Worked exercise: using PET-OMat-S in UPET 0.3.1, determine the pressure for which the mean nearest-neighbour distance of CsCrP2Se7 (C2) equals 2.381 Å to within 0.002 Å. Runs are available at 0, 0.5, 1, 1.5 and 2 GPa only, so the answer must be sought among these settings.

At 0 GPa the calculation gives 2.397 Å.

Our value is too high at this stage. Since pressure usually brings the atoms closer together, the next setting to try is 1 GPa, and it gives 2.378 Å.

Since the target falls between the values found at 0 GPa and 1 GPa, we try 0.5 GPa, which sits between them, and obtain 2.387 Å.

No available setting meets the tolerance. The target, 2.381 Å, falls between the results at the neighbouring settings 0.5 GPa and 1 GPa, and the nearer of them is 1 GPa, giving 2.378 Å. Interpolating linearly between the two, we would reach the target at roughly 0.83 GPa.